Calculations with PET-OMat-S in UPET serve to find the pressure at which the density of CrW3O12 (Cm) equals 6.453 g/cm³ within 0.030 g/cm³. No settings other than 0, 10, 15 and 20 GPa were accessible to the calculations.

The initial run at 15 GPa yields 6.307 g/cm³.

The result is too low, and because pressure raises the density, the search moves to 20 GPa, where the value is 6.438 g/cm³. The search thus ends after two runs, the target of 6.453 g/cm³ being met within the tolerance.